This search covers 13 crystals that contain platinum. The target density of states near the Fermi level is 0.46 states/eV per atom, within 0.04 states/eV per atom. Candidates are calculated one after the other with PBEsol in VASP 6.6.1. The candidates and their volume per atom, as known from earlier calculations, are as follows.

```
candidate           volume per atom (Å³)
FeNi3Pt2 (P4/mmm)                   12.2
Ag3PtSn4 (P2/m)                     21.8
Co4PdPt2Ru (P2/m)                   12.7
Pt2SiSn (Pmc2_1)                    17.4
Mn2Fe2Ni3Pt (Amm2)                  11.8
NiPt2Sn (P4/mmm)                    15.0
Ni6Pt (C2/m)                        11.2
NiPtMo2 (Pmm2)                      13.9
Fe2CoPt2Ru3 (Pmm2)                  12.9
CoNi2Pt (Cmmm)                      11.8
Fe2Pt (CdI2 type)                   13.0
FePt2 (I4/mmm)                      13.9
Cr2Pt2SnSb (R3m)                    19.1
```

Among crystals that contain platinum, a larger volume per atom mostly goes with a lower density of states near the Fermi level, according to earlier results. We use this to choose the next candidate. The search starts with Ni6Pt. Result: 1.64 states/eV per atom. Too high. So the next candidate has a larger volume per atom. This is Cr2Pt2SnSb, at 19.1 Å³. Result: 0.98 states/eV per atom. This is too high. The next choice is Ag3PtSn4, whose volume per atom is larger, at 21.8 Å³. It gives 0.37 states/eV per atom. Result: no match found. The target was 0.46 states/eV per atom. The search rule and the completed runs place the expected volume per atom between 19.1 Å³ and 21.8 Å³. None of the remaining candidates falls in that interval. Closest value: 0.37 states/eV per atom, for Ag3PtSn4.